# The electron affinity of sheets that contain selenium and the search for a prescribed value

The following question is considered: which of 11 sheets that contain selenium has an electron affinity of 5.69 eV, within 0.04 eV? The electron affinity is obtained with LDA in VASP, one candidate after another. The structures used here had previously been relaxed with PBE+D3(BJ).

From earlier calculations, the band gap is known for each of the candidates. The table below gives these values.

| candidate | form | band gap (eV) |
|---|---|---|
| PtSe2 | single layer | 1.27 |
| ZrHfSe4 | 2 layers | 0.21 |
| NbSe2Br2 | 2 layers | 0.88 |
| Hf4Se3S5 | 3 layers | 0.58 |
| ZrHf2Se6 | single layer | 0.35 |
| Bi4Te5Se | 2 layers | 0.44 |
| Bi2Se2S | 2 layers | 0.43 |
| TiSnSe4 | 2 layers | 0.00 |
| GaSbTeSe2 | 2 layers | 0.00 |
| HfSn2SeS5 | 2 layers | 0.38 |
| PtSnSe4 | single layer | 0.71 |

The choice is guided by a trend seen in earlier results for sheets that contain selenium: among them, a larger band gap mostly goes with a smaller electron affinity.

1. The first candidate is ZrHf2Se6, for which an electron affinity of 5.34 eV is obtained.
2. Since the value falls short of the target, a candidate with a smaller band gap is chosen, namely TiSnSe4 (0.00 eV). The calculation yields 5.67 eV.

Since this value lies within the tolerance, the crystal is identified as the one that was sought, two runs having been made in all.